## Finding the biaxial strain in the (001) plane that gives ZrHf3O8 (P1) a chosen effective electron mass

The effective electron mass of ZrHf3O8 (P1) depends on the biaxial strain in the (001) plane. We look for the biaxial strain in the (001) plane that gives 2.100 mₑ, within 0.020 mₑ. For this we run r2SCAN calculations in VASP. Only a fixed set of settings is available. These are -0.75, 0, +0.75 and +1.5 %.

We begin with +1.5 %. This gives 2.242 mₑ. The first run used the setting at one end of the range, and its result was too high. Only settings on one side of it are left. The next run uses 0 %. It gives 1.923 mₑ. Draw a straight line through the last two results. It meets the target near +0.83 %. The closest setting we can use is +0.75 %, which gives 2.088 mₑ. The tolerance is met. The search took three runs in total.